NiPtTe2 (R3m): the biaxial strain in the (0001) plane that gives a chosen volume per atom

For NiPtTe2 (R3m), the biaxial strain in the (0001) plane is sought at which the volume per atom equals 21.61 Å³ to within 0.03 Å³. The runs use PBEsol in CP2K 2026.2. Calculations can be done at -1.6, -0.8, 0, +0.8 and +1.6 % and at no other setting.

The first value, obtained at -0.8 %, is 21.35 Å³.

It is known that stretching a crystal usually gives it more volume. With the current value too low, the search continues at +0.8 %, which yields 21.60 Å³.

With this value the target of 21.61 Å³ is met, and no further run is needed.